### Going through crystals that contain antimony to match a band gap

Which of 16 crystals that contain antimony has a band gap of 1.413 eV, within 0.060 eV? To find out, we run rSCAN calculations in VASP 6.6.1, one candidate per run. One thing to keep in mind is that the structures were relaxed beforehand with a different method, r2SCAN.

Each candidate comes with a known mean atomic mass:

| candidate | structure | mean atomic mass (u) |
|---|---|---|
| Rb2NaSbCl6 | Fm-3m | 52.84 |
| CaMg2Sb2 | P-3m1 | 66.44 |
| GaAlSb2 | Cm | 85.06 |
| FeSbO4 | Cmmm | 40.27 |
| InAlSb2 | P3m1 | 96.33 |
| GeSnSb4Se8 | P2/m | 93.58 |
| Ca8Bi3SbO2 | Amm2 | 78.67 |
| GaIn4BSb6 | Cm | 105.86 |
| InSb | zinc blende | 118.29 |
| Al4Sb3P | Cmmm | 63.02 |
| B3SbAsP | Imm2 | 43.35 |
| In6SbAsP4 | C222 | 84.12 |
| Al3SbAsP | Imm2 | 51.43 |
| Ga3SbAsP | Imm2 | 72.80 |
| Al3InSbAs3 | Cm | 67.79 |
| Ga2BSbAs2 | I-4m2 | 70.31 |

So for crystals that contain antimony, earlier results say the mean atomic mass and the band gap mostly move in opposite directions. A higher mean atomic mass tends to mean a smaller band gap, and we pick on that basis.

1. The first candidate is Al4Sb3P, and it gives 0.000 eV.
2. This undershoots. The search turns to FeSbO4, whose mean atomic mass is lower at 40.27 u. The result is 1.425 eV.

That matches 1.413 eV, so the search ends here after two runs.